This section asks what biaxial strain in the (001) plane brings the strain normal to the plane of NbP (I4_1md) to 2.0 %. A tolerance of 0.2 % applies, and the calculations use PBEsol in SIESTA. Runs can be carried out at -2, -1, +1 and +2 %, and at no other setting.

Starting at +1 %, the calculation returns −0.9 %. The value so far is too low. It is known that a crystal that is stretched in a plane usually gets thinner across it. The next run therefore uses −1 %, which gives 1.0 %. The last two runs define a straight line that meets the target at roughly −2.1 %. The setting −2 % lies closest to this. It gives 2.1 %. This meets the target of 2.0 % within the tolerance. Three runs were needed in total.

The complete sequence of runs is given in the table that follows.

```json
[
  {"strain (%)": 1, "normal strain (%)": -0.9},
  {"strain (%)": -1, "normal strain (%)": 1.0},
  {"strain (%)": -2, "normal strain (%)": 2.1}
]
```